Find the biaxial strain in the (10-10) plane for which the minimum direct gap of MgZnSi2O6 (R3) is 4.53 eV, to within 0.01 eV. The minimum direct gap comes from PBEsol calculations in SIESTA 5.4.2. The available settings are 0, +0.5, +1 and +1.5 %. There are no runs at any other setting.

The first run is at 0 % and gives 4.81 eV. We started at one end of the settings and landed too high. So the search continues on the only side left, with +1 %, giving 4.63 eV. A linear estimate from the last two runs gives about +1.56 %. The closest available setting is +1.5 %, and it gives 4.53 eV. At +1.5 % the result is 4.53 eV, within the tolerance. Done after three runs.